Calculations with Stillinger-Weber in LAMMPS are used to find at which biaxial strain in the (001) plane the density of Zn3CdTe2S2 (P-4m2) comes to 5.258 g/cm³, within 0.006 g/cm³. The choice of setting is limited to -1.6, -0.8, 0, +0.8 and +1.6 %.

A first calculation at 0 % yields 5.201 g/cm³.

So far the value is too low. We know that stretching a crystal usually lowers its density. The search therefore moves to -0.8 % and obtains 5.229 g/cm³.

A linear estimate from the last two runs puts the target near -1.63 %. We run at -1.6 %, the closest setting, and get 5.255 g/cm³.

This value is within the tolerance of the target. The search took three runs in total.